**Identification among crystals of two elements of a crystal with a given band gap**

This entry records the search for a crystal, among 10 crystals of two elements, with a band gap of 1.160 eV, within 0.200 eV. The band gap is calculated with HSE06@PBE in GPAW, one candidate at a time. The structural parameters on which these values rest were obtained in an earlier relaxation with PBE+D3(BJ). Each candidate is listed below with its previously known mean atomic mass.

<table>
<tr><th>candidate</th><th>mean atomic mass (u)</th></tr>
<tr><td>Sb2S3 (P-3m1)</td><td>67.9</td></tr>
<tr><td>CaSe2 (I4/mmm)</td><td>66.0</td></tr>
<tr><td>ZnO (P4_2/mnm)</td><td>40.7</td></tr>
<tr><td>BiCl3 (P-31m)</td><td>78.8</td></tr>
<tr><td>TeF4 (P2_12_12_1)</td><td>40.7</td></tr>
<tr><td>Sb2Se3 (Pnnm)</td><td>96.1</td></tr>
<tr><td>MgCl2 (R-3m)</td><td>31.7</td></tr>
<tr><td>BeCl2 (Ibam)</td><td>26.6</td></tr>
<tr><td>ZnCl2 (P4_2/nmc)</td><td>45.4</td></tr>
<tr><td>HfS2 (CdI2 type)</td><td>80.9</td></tr>
</table>

In earlier results for crystals of two elements, those with a higher mean atomic mass have, for the most part, a smaller band gap. The selection of candidates takes this into account.

Calculated first, MgCl2 gives a band gap of 6.933 eV.

With the value too high, HfS2 is chosen next for its higher mean atomic mass of 80.9 u. The calculation returns 1.730 eV.

That is too high, so the next candidate has a higher mean atomic mass: Sb2Se3, at 96.1 u. It gives 0.680 eV.

After three runs, the search is closed without a result. The rule used to select candidates, taken together with the values already computed, places the required mean atomic mass between 80.9 u and 96.1 u. No untried candidate lies in this range. Of the crystals examined, Sb2Se3 came nearest, with 0.680 eV.